At what biaxial strain in the (010) plane does the volume per atom of In2TeSe (Fmmm) equal 30.61 Å³ to within 0.06 Å³? This is determined by HSE06 calculations in VASP 6.6.1. The set of permitted settings is restricted to -2.25, -1.5, -0.75 and 0 %.

A first calculation at 0 % returns 31.06 Å³.

It is known that stretching a crystal usually gives it more volume. With the present value too high, the next run uses −1.5 % and gives 30.48 Å³.

Bracket: −1.5 % to 0 %. Next run at −0.75 %: 30.76 Å³.

The search ends without a setting within the tolerance. The neighbouring settings −1.5 % and −0.75 % give results on either side of 30.61 Å³. The nearest result is that of −1.5 %, 30.48 Å³. A straight line between the two results gives the target at approximately −1.15 %.